### Matching a required volume per atom within crystals of the Cu3Au type

This memo records a search among 11 crystals of the Cu3Au type for a volume per atom of 10.303 Å³ within 0.300 Å³, calculating one candidate at a time with LDA in GPAW 26.7.0. The mean atomic mass of each candidate is already known and is listed below.

| candidate | mean atomic mass (u) |
|---|---|
| AlPd3 | 87 |
| AlCu3 | 54 |
| CaIn3 | 96 |
| TiPd3 | 92 |
| ScGa3 | 64 |
| MgAg3 | 87 |
| Fe3Si | 49 |
| TiNi3 | 56 |
| AgMo3 | 99 |
| TaHg3 | 196 |
| TiPt3 | 158 |

For crystals of the Cu3Au type, earlier results show that those with a higher mean atomic mass mostly have a larger volume per atom. The next candidate is chosen on this basis.

TiPd3 is calculated first. Its volume per atom is 14.080 Å³. To bring the value down, a crystal with a lower mean atomic mass is taken: Fe3Si, at 49 u. Its result is 10.384 Å³. This crystal satisfies the requirement, so no further candidates are checked. Total: two runs.